The aim was to find which of 8 crystals of space group R3m had a band gap of 0.928 eV, within 0.100 eV. The band gap was calculated for one candidate at a time with GLLB-SC in GPAW. The crystal structures had been relaxed with r2SCAN before these calculations.

The table below gives the known mean atomic mass of every candidate.

<table>
<tr><th>candidate</th><th>mean atomic mass (u)</th></tr>
<tr><td>MgHgSe2</td><td>95.71</td></tr>
<tr><td>Tl3AsSe3</td><td>132.14</td></tr>
<tr><td>NaCNO</td><td>16.25</td></tr>
<tr><td>Al2SbP</td><td>51.67</td></tr>
<tr><td>RbIO3</td><td>52.07</td></tr>
<tr><td>ZrSi3GeSnN8</td><td>34.21</td></tr>
<tr><td>AlInAsP</td><td>61.92</td></tr>
<tr><td>HfGe2N4</td><td>54.25</td></tr>
</table>

Among crystals of space group R3m, a higher mean atomic mass had mostly gone with a smaller band gap in earlier results. The search used this as a guide, within crystals of space group R3m only. The search began with ZrSi3GeSnN8, which gave 2.175 eV. Too high. A higher mean atomic mass was sought, and RbIO3, at 52.07 u, gave 4.453 eV. RbIO3 did not follow the rule of thumb: its result moved away from the target. Factors besides the mean atomic mass played a part, and further candidates were calculated. Since the value exceeded the target, MgHgSe2 was chosen for its higher mean atomic mass of 95.71 u. Its result was 0.990 eV. With this result inside the tolerance, the crystal was identified and no further candidates were examined. The search used three runs.